## How to pick, from crystals that contain magnesium, a crystal with a given band gap

Our question is which of 10 crystals that contain magnesium has a band gap of 4.993 eV, allowing a tolerance of 0.200 eV. We calculate the band gap with r2SCAN in the unnamed plane-wave code, one candidate after another. For each candidate we also know the mean nearest-neighbour distance from previous calculations. These values are collected in the following table.

```
candidate,mean nearest-neighbour distance (Å)
Mg3AlGaO6 (R3m),1.9359
MgCd3HgSe5 (Cm),2.6222
MgO (R-3m),2.1024
Mg2GeSnS6 (R3),2.4539
LiMg (Cmme),2.9369
MgHg5S6 (Cm),2.5286
MgSn3 (P6_3/mmc),3.2410
MgCdS2 (P3m1),2.4772
MgPd (CsCl type),2.7338
NaMgF3 (Cmcm),2.0430
```

Earlier results for crystals that contain magnesium show that those with a larger mean nearest-neighbour distance mostly have a smaller band gap, and we can use this to guide our choice. Our first choice is MgSn3. Its band gap turns out to be 0.000 eV. The result is too low. Following our rule, we turn to MgCdS2, which has a smaller mean nearest-neighbour distance of 2.4772 Å, and obtain 2.494 eV. To bring the value up toward the target, we pick a crystal with a smaller mean nearest-neighbour distance, namely MgO with 2.1024 Å. It yields 4.986 eV. This crystal therefore meets the target of 4.993 eV within the tolerance, and the search stops after three runs.